Which of 14 crystals of four elements reaches a Debye temperature of 146.82 K, within 20.00 K? To answer this, the Debye temperature is computed with PET-MAD-S 1.6+D3(BJ) in UPET for one candidate at a time.

Earlier calculations already provide the mean nearest-neighbour distance for every candidate, and these values are collected in the following table.

| candidate | structure | mean nearest-neighbour distance (Å) |
|---|---|---|
| AlGa3In3P7 | R3m | 2.39 |
| AlGaInN3 | P3m1 | 1.94 |
| Mg3CdSe2S2 | Pm | 2.49 |
| Al3GaP2N2 | Cmc2_1 | 2.03 |
| Al5SbAs3P | Imm2 | 2.45 |
| Zn2GeSe2S2 | Fmm2 | 2.30 |
| ZnHgTeSe | R3m | 2.59 |
| Zn4HgSe2S3 | R3m | 2.37 |
| MgBeHgS3 | P3m1 | 2.29 |
| CsRbSnF6 | P3m1 | 2.20 |
| In2Cu2SeS3 | C2 | 2.35 |
| ZnCd3Te2S2 | Cmm2 | 2.51 |
| Al3GaPN3 | P6_3mc | 1.96 |
| AlAgHg2Te4 | I-42m | 2.69 |

For crystals of four elements, a larger mean nearest-neighbour distance has mostly been found together with a lower Debye temperature in earlier results. The search uses this to decide which candidate to calculate next.

The search starts with Zn2GeSe2S2, and the calculation gives 283.37 K.

This is too high, so the next candidate should have a larger mean nearest-neighbour distance. The choice is Mg3CdSe2S2, whose mean nearest-neighbour distance is 2.49 Å, and it gives 260.82 K.

With the last result too high, ZnHgTeSe is chosen next for its larger mean nearest-neighbour distance of 2.59 Å. Its calculation gives 173.25 K.

From the last two points, a linear estimate suggests a mean nearest-neighbour distance of roughly 2.62 Å. The candidate nearest to this is AlAgHg2Te4, with 2.69 Å, and its result is 145.64 K.

Since the result lies within the tolerance around the target of 146.82 K, this crystal is the one sought, and the search is complete.